The question is which of 12 crystals of space group I4/mmm that contain fluorine reaches a refractive index of 1.655, with a tolerance of 0.020. PBEsol calculations in VASP test one candidate at a time. Earlier calculations give the band gap of each candidate, as listed below.

| candidate | band gap (eV) |
|---|---|
| K2HgF4 | 1.8 |
| Na3Cl2F | 4.9 |
| Zn2CdBr4F2 | 1.4 |
| Cd3Br4F2 | 1.7 |
| K2CaF4 | 6.0 |
| CsBrF | 2.6 |
| Li3Cl2F | 6.0 |
| K2MgH2F2 | 4.5 |
| Na2MgF4 | 5.8 |
| ZnCd2Br4F2 | 1.7 |
| Ag3Cl2F | 0.5 |
| Al2TlAgF8 | 3.0 |

Among crystals of space group I4/mmm that contain fluorine, a larger band gap mostly goes with a lower refractive index, according to earlier results. The choice of candidate follows this. The first calculation, for Ag3Cl2F, gives 2.296. That is too high, so a crystal with a larger band gap comes next: K2CaF4, with 6.0 eV. It gives 1.419. A linear estimate puts the target near a band gap of 4.5 eV, so K2MgH2F2, the nearest remaining at 4.5 eV, comes next. The result is 1.588. That lies below the target. Choosing a smaller band gap leads to Al2TlAgF8, at 3.0 eV, which gives 1.655. It is therefore the crystal that was sought, and no further candidates need checking.